At what biaxial strain in the (010) plane does the volume per atom of Ba2ScNbO6 (Pmm2) reach 14.416 Å³, to within 0.030 Å³? We answer this with calculations using CHGNet 0.3.0 in the chgnet package. The calculations can be carried out only at the following settings: -1.2, 0, +1.2 and +2.4 %.

Starting at 0 %, the result is 14.611 Å³.

Our value is too high at this stage. Since stretching a crystal usually gives it more volume, the next setting to try is -1.2 %, and it gives 14.400 Å³.

This meets the target of 14.416 Å³ within the tolerance, and the search ends after two runs.